**Finding a crystal with a given formation energy among crystals of three elements**

This search asks which of 11 crystals of three elements reaches a formation energy of -0.524 eV/atom, within 0.090 eV/atom. We use PBEsol in Quantum ESPRESSO and calculate one candidate at a time.

The following table gives, for each candidate, the mean nearest-neighbour distance found in earlier calculations.

```
candidate  structure  mean nearest-neighbour distance (Å)
SrCd2S3         Cmmm                                2.613
Al5GaN6         P3m1                                1.900
NbVO4           Cmmm                                1.965
KNbS3           Amm2                                2.475
HfWO4         I4_1md                                1.998
MnFe2Co       P4/mmm                                2.412
TlCu2S2       I4/mmm                                2.505
NaGaTe2       I4/mcm                                2.832
Al4PN3          Amm2                                1.964
K3NbO8         I-42m                                1.829
ZnFeO2         P-6m2                                1.977
```

For crystals of three elements, earlier results show that the mean nearest-neighbour distance and the formation energy mostly rise together, so that a larger mean nearest-neighbour distance goes with a higher formation energy. We used this trend to pick the next candidate.

First we calculate KNbS3, which gives -1.017 eV/atom. That lies below the target, so we move to SrCd2S3, which has a larger mean nearest-neighbour distance of 2.613 Å. The calculation gives -0.854 eV/atom. That is too low. The next candidate should have a larger mean nearest-neighbour distance, so we choose NaGaTe2, with 2.832 Å, and obtain -0.563 eV/atom. That matches the target of -0.524 eV/atom, and so this crystal is the one sought. The search took three runs in total.